The question is which pressure gives AuSb2 (Pa-3) a Young's modulus of 93 GPa, within a tolerance of 1 GPa. Each step is a calculation with PBEsol, carried out in VASP. Because runs can only be performed at 0, 2, 4 and 8 GPa, the question comes down to choosing among these settings.

The first run, at 0 GPa, gives 78 GPa. Since the opening run was already at an extreme setting and fell short, the search could only move in one direction from there. It turned next to 2 GPa, which yields 83 GPa. Since the last step was on course but too small, the next run is placed further along, at 8 GPa, and yields 93 GPa. That is within the tolerance, so the search ends there, after three runs.